At what strain along [001] under uniaxial stress does the uniaxial stress of MnCoNi3Pd3 (P4mm) come to -1.622 GPa, within 0.200 GPa? This is settled by calculations with UPET using PET-OMat-S. Only the settings -2, -1, +1 and +2 % are accessible to the calculations, which restricts the comparison to these points.

The search begins at -1 %, where the result is -1.091 GPa.

The result so far was too high, and since more stretching needs more tensile stress, the next run used -2 %, which gave -2.053 GPa. The target of -1.622 GPa falls between the results for -2 % and -1 %, two neighbouring settings, and since neither is within the tolerance, the search concluded without a match. The closest result is that of -2 %, at -2.053 GPa, while a straight line between the two points meets the target at about -1.6 %.